**Search for a target density in a set of crystals that contain selenium**

Among 10 crystals that contain selenium, a crystal with a density of 7.815 g/cm³, within 0.100 g/cm³, is sought. The candidates are calculated individually with PBEsol in VASP. The table below gives the known mean atomic mass for every candidate.

| candidate | mean atomic mass (u) |
|---|---|
| CdPbSe2 (R-3m) | 119 |
| Mg2HgSe2S (I-4m2) | 73 |
| CoCu2SnSe4 (Fmm2) | 78 |
| Zn2HgTeSe2 (P3m1) | 103 |
| Zr2Se3S (C2) | 75 |
| GaInTl2Se4 (P2/m) | 114 |
| TaCu3Te3Se (R3m) | 104 |
| KLaTi2Se6 (P4/mmm) | 75 |
| CdPb2Se3 (P-3m1) | 127 |
| OsSe2 (rutile) | 116 |

For crystals that contain selenium, previous results indicate that the density is mostly higher where the mean atomic mass is higher. The choice of candidates is guided accordingly.

For the first candidate, CoCu2SnSe4, the density comes out as 5.907 g/cm³.

Since the value falls short of the target, the next candidate has a higher mean atomic mass. This is Zn2HgTeSe2 (103 u), which yields 6.489 g/cm³.

The result is too low, so a crystal with a higher mean atomic mass is taken next: CdPbSe2, with a mean atomic mass of 119 u. It gives 7.851 g/cm³.

This candidate satisfies the target within the tolerance, which completes the search after three runs.